The question was which of these 8 iodine-doped crystals that contain tellurium reaches a maximum gap near the Fermi level of 0.516 eV, give or take 0.020 eV. I worked through them one by one with PBEsol in GPAW.

Here is the distance to the site's neighbours for each candidate, taken from earlier calculations:

| candidate | crystal structure | defect | mean distance to neighbours (Å) |
|---|---|---|---|
| Cd5Te4S | R3m | I-doped, cell of 30 atoms | 3.017 |
| Zn2TeSe | P3m1 | I-doped, cell of 36 atoms | 2.807 |
| Ga7Te10 | R32 | I-doped, cell of 34 atoms | 2.880 |
| Ge2SnTe2Se | P3m1 | I-doped, cell of 24 atoms | 3.043 |
| Cd4TeSeS2 | I-42m | I-doped, cell of 32 atoms | 2.978 |
| BiSb3Te6 | – | I-doped, sheet, cell of 20 atoms | 3.239 |
| Al4Te2SeS | – | I-doped, sheet, cell of 32 atoms | 2.892 |
| GeSb2Te3Se | – | I-doped, sheet, cell of 28 atoms | 3.025 |

I chose with one rule in mind: for iodine-doped crystals that contain tellurium, earlier results show the distance to the site's neighbours and the maximum gap near the Fermi level mostly move in opposite directions, so a larger distance to the site's neighbours points to a smaller maximum gap near the Fermi level.

I started with I-doped Al4Te2SeS, whose maximum gap near the Fermi level came out at 1.090 eV.

Too high. Next I took I-doped Ge2SnTe2Se, whose distance to the site's neighbours is larger (3.043 Å), and got 0.214 eV.

A straight line through the last two results puts the target at a distance to the site's neighbours of about 2.991 Å. Of the crystals left, I-doped Cd4TeSeS2 comes nearest (2.978 Å), and it gave 0.520 eV.

So this is the crystal I was looking for, and I stopped after three runs.